The search covers 10 crystals of three elements, looking for a mean nearest-neighbour distance of 1.74 Å with a tolerance of 0.04 Å. Each candidate is calculated separately with LDA in GPAW 26.7.0.

The search can draw on the mean atomic mass, which is known for every candidate:

```json
[
  {"candidate": "ZnSnSe2 (R3m)", "mean atomic mass (u)": 86},
  {"candidate": "WMoC (P3m1)", "mean atomic mass (u)": 97},
  {"candidate": "TaSiC2 (R3m)", "mean atomic mass (u)": 58},
  {"candidate": "HfAlNi2 (Heusler)", "mean atomic mass (u)": 81},
  {"candidate": "LiCu2Si (Heusler)", "mean atomic mass (u)": 41},
  {"candidate": "Cu3SbTe4 (P-43m)", "mean atomic mass (u)": 103},
  {"candidate": "ScCu2Si2 (I4/mmm)", "mean atomic mass (u)": 46},
  {"candidate": "Ti3Ga3In2 (P-6m2)", "mean atomic mass (u)": 73},
  {"candidate": "GeSnO4 (Cmmm)", "mean atomic mass (u)": 43},
  {"candidate": "GeSiC2 (R3m)", "mean atomic mass (u)": 31}
]
```

Among crystals of three elements, a higher mean atomic mass mostly goes with a larger mean nearest-neighbour distance, according to earlier results. The search uses this trend to pick the next candidate.

1. For ScCu2Si2, the first candidate, the result is 2.40 Å.
2. This is too high, so a crystal with a lower mean atomic mass is next: LiCu2Si, with 41 u. It gives 2.44 Å.
3. With LiCu2Si, the result moved the wrong way, a sign that the mean atomic mass does not determine everything. The search proceeds nonetheless. Since the result exceeds the target, the next choice is GeSiC2, whose mean atomic mass of 31 u is lower. It yields 1.75 Å.

The search therefore ends here, with this crystal as the one sought.